**Selection of a crystal with a given band gap from crystals of two elements**

A band gap of 3.15 eV, within 0.30 eV, is looked for among 9 crystals of two elements. Candidates are calculated singly with TASK in VASP 6.6.1. The calculations were done on structures that had previously been relaxed with r2SCAN.

The mean atomic mass is already known for each candidate and is listed below.

| candidate | mean atomic mass (u) |
|---|---|
| Si7Sn (Amm2) | 39.4 |
| SiO2 (Fd-3m) | 20.0 |
| MgAg3 (P6_3/mmc) | 87.0 |
| CaF2 (P-62m) | 26.0 |
| YN (rock salt) | 51.5 |
| Ag2O (antifluorite) | 77.2 |
| ZnSe (wurtzite) | 72.2 |
| GeN2 (Pa-3) | 33.5 |
| ZnO (wurtzite) | 40.7 |

Earlier results for crystals of two elements show that those with a higher mean atomic mass mostly have a smaller band gap. This was used to guide the choice of candidates.

MgAg3 is calculated first, and its band gap comes out as 0.00 eV.

With the result below the target, ZnSe is calculated next, as its mean atomic mass of 72.2 u is lower. This yields 2.95 eV.

The target of 3.15 eV is met within the tolerance, so this crystal is the one that was looked for.